A target effective hole mass among crystals of space group C2/c

Among 16 crystals of space group C2/c, we look for one with an effective hole mass of 0.92 mₑ, to within 0.09 mₑ. Candidates are calculated one after another with PBEsol in VASP 6.6.1. From earlier calculations, the band gap of every candidate is known. The values are:

```
candidate	band gap (eV)
Pb2TeS5	0.435
NaSbO2	1.231
NaCdBO3	2.021
InAuS3	0.415
AlGa2N3	1.450
Ge2SnO6	2.236
SbO2	2.203
PdSeO4	1.279
Au2GeO2	0.795
Pb2TeO5	2.045
AlCuW2O8	0.881
NaTiAgO3	0.941
Sc2AlN3	0.422
KAgSiO3	1.576
LuNbO4	3.519
Na2GeO2	1.547
```

For crystals of space group C2/c, earlier results indicate that the effective hole mass is mostly larger where the band gap is larger. The choice of candidates follows this trend.

The first candidate is KAgSiO3. Its effective hole mass comes out at 1.17 mₑ. Too high. Next is a crystal with a smaller band gap, namely PdSeO4 (1.279 eV), which gives 2.41 mₑ. PdSeO4 breaks the rule of thumb: its result is further from the target. Other factors than the band gap matter here. The search continues. Since the value exceeds the target, we move to a smaller band gap and take InAuS3, whose band gap is 0.415 eV. The result is 0.95 mₑ. This is the crystal that was looked for. The search took three runs.